WS2 (R3m): which biaxial strain in the (0001) plane gives an effective hole mass of 0.703 mₑ, to within 0.005 mₑ? Calculations with r2SCAN+D3(BJ) in the unnamed code should answer this. We are restricted to -2.25, -1.5, -0.75 and 0 %. Any other setting cannot be run.

Run 1, at 0 %, gives 0.640 mₑ. A value below the target at the end of the range leaves only one direction open. The run with -1.5 % comes next and gives 0.706 mₑ. Inside the tolerance, so search finished. Total: two runs.